PET-OMAD-S calculations in UPET are used to find the share of Sc replaced by Y that gives ScN (rock salt) a Debye temperature of 706.0 K. A result within 30.0 K counts as a match. Only 0, 25, 75 and 100 % can be used as settings.

The first calculation is done at 25 %. It gives 791.1 K.

The value is above the target. A second run at 100 % is needed to find the direction. It gives 609.4 K.

The last two points, joined by a straight line, meet the target at about 60 %. The closest setting on offer is 75 %. There the value is 654.1 K.

25 % and 75 % are neighbouring settings. The target of 706.0 K lies between their results. Neither result is within the tolerance. The closer one is 75 %, with 654.1 K. A straight line between the two results reaches 706.0 K at about 56 %.

Runs, in the order performed:

| share replaced (%) | elastic Debye temperature (K) |
|---|---|
| 25 | 791.1 |
| 100 | 609.4 |
| 75 | 654.1 |